A search among crystals that contain vanadium for a prescribed mean nearest-neighbour distance

Among 10 crystals that contain vanadium, a crystal is sought whose mean nearest-neighbour distance equals 2.5117 Å to within 0.0100 Å. Candidates are calculated one after the other with vdW-DF-cx in SIESTA 5.4.2.

The table below lists the candidates together with their mean atomic masses, which are already known.

```json
[
  {"candidate": "HfVW2S8 (Pmm2)", "mean atomic mass (u)": 71.1},
  {"candidate": "VSi2 (I4/mmm)", "mean atomic mass (u)": 35.7},
  {"candidate": "TaVS5 (Amm2)", "mean atomic mass (u)": 56.0},
  {"candidate": "VInAs2I2 (Cm)", "mean atomic mass (u)": 94.9},
  {"candidate": "ScVAs2I2 (Cm)", "mean atomic mass (u)": 83.3},
  {"candidate": "VCrTe4 (P2/m)", "mean atomic mass (u)": 102.2},
  {"candidate": "VMo (Cmmm)", "mean atomic mass (u)": 73.4},
  {"candidate": "V2MnFe (P4/mmm)", "mean atomic mass (u)": 53.2},
  {"candidate": "VSi2 (P6_422)", "mean atomic mass (u)": 35.7},
  {"candidate": "VMoC (P2/m)", "mean atomic mass (u)": 53.0}
]
```

In earlier results for crystals that contain vanadium, the mean atomic mass and the mean nearest-neighbour distance mostly rise together: a higher mean atomic mass goes with a larger mean nearest-neighbour distance. This is used to select candidates.

A first calculation for ScVAs2I2 yields 2.6322 Å. With the value too high, HfVW2S8 is chosen next for its lower mean atomic mass of 71.1 u. Its result is 2.4150 Å. A straight line through the last two results puts the target at a mean atomic mass of about 76.5 u. VMo comes nearest among those left, at 73.4 u. It gives 2.6136 Å. The search ends here without a match. Taken together with the guiding rule, the results so far place the mean atomic mass of the wanted crystal between 71.1 u and 73.4 u, yet none of the untried candidates falls in this interval. The closest result, obtained after three runs, was that of HfVW2S8, at 2.4150 Å.